The task is to determine the pressure that brings the density of Ti6NbN7 (R-3m) to 5.95 g/cm³ within 0.01 g/cm³. All runs use PBE in the unnamed plane-wave code. The set of permitted settings is 0, 3, 6 and 9 GPa. Runs outside this set are not possible.

Run 1 at 0 GPa: 5.81 g/cm³. Pressure raises the density. With the value too low, this points to 6 GPa as the next setting. Result: 5.93 g/cm³. Continuing in the same direction, the run at 9 GPa gives 5.99 g/cm³. The results for the adjacent settings 6 GPa and 9 GPa enclose 5.95 g/cm³, yet each lies outside the tolerance. The closest result belongs to 6 GPa and amounts to 5.93 g/cm³. Joining the two results by a straight line gives an estimate of about 7.0 GPa for the target.